**A screen of crystals of space group C2 by effective hole mass**

The candidates are 12 crystals of space group C2, and the target is an effective hole mass of 0.58 mₑ, within 0.09 mₑ. Calculations with PBEsol in SIESTA 5.4.2 treat them one at a time. The following table collects the band gap of each candidate from earlier calculations.

| candidate | band gap (eV) |
|---|---|
| ZnGa4CdSe8 | 1.370 |
| Zn2Ga3InTe8 | 1.014 |
| Si2Ge3PbN8 | 1.334 |
| Y2Sc2AlInN6 | 0.925 |
| BaZn3Pb2O6 | 2.161 |
| Al2Ga4As3P3 | 1.366 |
| In2CdSe2S2 | 1.055 |
| Mg4Hg2Te4SeS | 1.127 |
| Zn4Hg2Te4SeS | 0.335 |
| MgHfSi2O7 | 4.819 |
| Si3GeO8 | 4.672 |
| BaTi2O5 | 2.071 |

Earlier results show a trend among crystals of space group C2: the band gap and the effective hole mass mostly rise together, so a larger band gap points to a larger effective hole mass. The candidates are chosen accordingly.

The first candidate is Zn4Hg2Te4SeS, with an effective hole mass of 0.10 mₑ. A value that is too low calls for a larger band gap, so In2CdSe2S2, whose band gap is 1.055 eV, is calculated next, giving 0.25 mₑ. A straight line through the last two results puts the target at a band gap of about 2.639 eV. Of the remaining candidates, BaZn3Pb2O6 comes nearest with 2.161 eV and gives 1.53 mₑ. Following a straight line through the two latest results, the target lies at a band gap near 1.340 eV, so Si2Ge3PbN8 (1.334 eV), the nearest remaining candidate, is tried and gives 1.31 mₑ. This is too high, so a crystal with a smaller band gap is next: Mg4Hg2Te4SeS, with 1.127 eV. It gives 0.31 mₑ. The results so far, read with the rule that directed the search, narrow the band gap of the wanted crystal to the range from 1.127 eV to 1.334 eV. No candidate not yet computed falls within it, so the search ends here after five runs. The best approach to the target of 0.58 mₑ was 0.31 mₑ, obtained for Mg4Hg2Te4SeS.